I looked for a crystal with a longitudinal speed of sound of 5.149 km/s, within 0.100 km/s, among 10 crystals of space group Cm, working through them one at a time with PBEsol in VASP.

For each candidate, the mean nearest-neighbour distance is known from earlier calculations. Here they are:

| candidate | mean nearest-neighbour distance (Å) |
|---|---|
| Sc2GaInO6 | 1.9974 |
| AlGa2SbP2 | 2.4010 |
| Al3Ga2AsP4 | 2.3710 |
| Al2InBiP2 | 2.4535 |
| MgGeO3 | 1.8315 |
| Al3GaIn2As3P3 | 2.4148 |
| Mg3CdTe4 | 2.7901 |
| Na2CdSnSe3S | 2.5557 |
| B4P3N | 1.7802 |
| CaMg2CdS4 | 2.4825 |

For crystals of space group Cm, earlier results show the mean nearest-neighbour distance and longitudinal speed of sound mostly move in opposite directions: where the mean nearest-neighbour distance is larger, the longitudinal speed of sound is mostly lower. That guided the choice.

To begin with I took Na2CdSnSe3S, which gave 3.021 km/s. Being too low, the result pointed to a crystal with a smaller mean nearest-neighbour distance. That was Al3Ga2AsP4, at 2.3710 Å, with a result of 6.590 km/s. The last two results, joined by a straight line, point to a mean nearest-neighbour distance of about 2.4456 Å. Among the remaining crystals Al2InBiP2 is closest, with 2.4535 Å, and it gave 4.700 km/s. A linear estimate from the last two results gives a mean nearest-neighbour distance of roughly 2.4339 Å, so I took Al3GaIn2As3P3, the nearest of those left at 2.4148 Å, and got 5.437 km/s. No match turned up. Based on the rule behind the search and on what we have so far, the mean nearest-neighbour distance of the crystal we are after ought to lie between 2.4148 Å and 2.4535 Å. The untried candidates all fall outside that range, so the search stops here, with Al3GaIn2As3P3 at 5.437 km/s as the closest result.